Among 11 crystals of three elements, we are looking for one with a band gap of 1.97 eV, within 0.30 eV. We compute the band gap for one crystal after another, using r2SCAN+rVV10 in the unnamed code. The mean atomic mass is known for each crystal on the list:

```json
[
  {"candidate": "K2CO3", "structure": "P6_3/mmc", "mean atomic mass (u)": 23.03},
  {"candidate": "Zr2Se3S", "structure": "Pm", "mean atomic mass (u)": 75.24},
  {"candidate": "SrMgF4", "structure": "Cmc2_1", "mean atomic mass (u)": 31.32},
  {"candidate": "TlMnCl3", "structure": "Pm-3m", "mean atomic mass (u)": 73.13},
  {"candidate": "K2WO4", "structure": "C2/m", "mean atomic mass (u)": 46.58},
  {"candidate": "GeSb4Te7", "structure": "P-3m1", "mean atomic mass (u)": 121.07},
  {"candidate": "K2NiF4", "structure": "I4/mmm", "mean atomic mass (u)": 30.41},
  {"candidate": "ScAlH6", "structure": "Fm-3m", "mean atomic mass (u)": 9.75},
  {"candidate": "K3GaF6", "structure": "Fm-3m", "mean atomic mass (u)": 30.10},
  {"candidate": "YCuF4", "structure": "I-4", "mean atomic mass (u)": 38.07},
  {"candidate": "ZrSeS", "structure": "P3m1", "mean atomic mass (u)": 67.42}
]
```

Earlier results for crystals of three elements show that those with a higher mean atomic mass mostly have a smaller band gap, and we use this to guide the choice. The first candidate is K2NiF4, which gives 2.51 eV. Too high. YCuF4, whose mean atomic mass is 38.07 u, is higher in mean atomic mass and gives 1.75 eV. That matches the target of 1.97 eV, and we can stop after two runs.